This example asks at which biaxial strain in the (0001) plane the density of ZrTaNb4N6 (P3m1) equals 9.379 g/cm³, to within 0.020 g/cm³. We answer it by calculations in UPET 0.3.1 with PET-MAD-S 1.6. Calculations are available only at the following settings: -1.5, -0.75, 0, +0.75 and +1.5 %.

At 0 %, the first calculation gives 9.253 g/cm³.

The value so far is too low. Since stretching a crystal usually lowers its density, the next setting should lie on the side this indicates, so we try -1.5 %. It gives 9.497 g/cm³.

A straight line through the last two runs reaches the target at about -0.77 %. The nearest available setting is -0.75 %, which gives 9.374 g/cm³.

This is within the tolerance of the target, so the search ends here.